### Screening of films with (110) faces by electron affinity

Which of 9 films with (110) faces has an electron affinity of 4.52 eV, within 0.03 eV? The electron affinity is calculated for one candidate at a time, with LDA in GPAW 26.7.0. The crystal structures were relaxed beforehand with PBE.

Table of band gaps, one per candidate, from earlier calculations:

```
candidate	crystal structure	film	band gap (eV)
CdTe(110)	zinc blende	4.7 Å	1.81
Sn(110)	diamond	9.4 Å, H-capped	0.21
AlAs(110)	–	12 Å, As at the surface	0.99
SrCa2Br2F4(110)	–	10 Å, Br at the surface	3.89
CdS(110)	zinc blende	4.2 Å	1.93
SiSe2(110)	I-42d	10.6 Å	1.88
GaAs(110)	–	10 Å, As at the surface	0.79
Ga5Sb2As3(110)	–	10 Å, Sb at the surface	0.28
AlP(110)	zinc blende	5.8 Å	0.37
```

The search relies on earlier results for films with (110) faces. In these, the electron affinity is mostly smaller where the band gap is larger.

The first candidate is CdTe(110). Its electron affinity comes out as 3.83 eV.

The value is too low, so the search moves to a smaller band gap. Sn(110) has 0.21 eV, and its result is 4.53 eV.

This is the crystal that was looked for. The search ends here.